Using GPAW with PBE, we calculate the electron affinity of 9 single layers that contain tellurium one at a time until one comes within 0.020 eV of 4.253 eV. Before these calculations, all structures were relaxed with rev-vdW-DF2.

The band gap of every candidate is already known from earlier calculations. The table below collects these values.

| candidate | band gap (eV) |
|---|---|
| VTe2 | 0.242 |
| GeBi2Te4 | 1.080 |
| CdPTe3 | 0.734 |
| SnSb2Te4 | 0.654 |
| GaTe | 1.513 |
| GeSnSb4Te8 | 0.609 |
| PbSb2Te4 | 0.829 |
| Sb4Te3Se3 | 0.652 |
| WMoTe4 | 1.109 |

Earlier work on single layers that contain tellurium suggests a helpful rule for them: where the band gap is larger, the electron affinity is mostly smaller. This guides the choice.

The search opens with CdPTe3, and its electron affinity is 4.230 eV. That is too low, so we turn to a crystal with a smaller band gap: SnSb2Te4, whose band gap is 0.654 eV. It gives 4.242 eV. So this crystal is the one sought, found in two runs.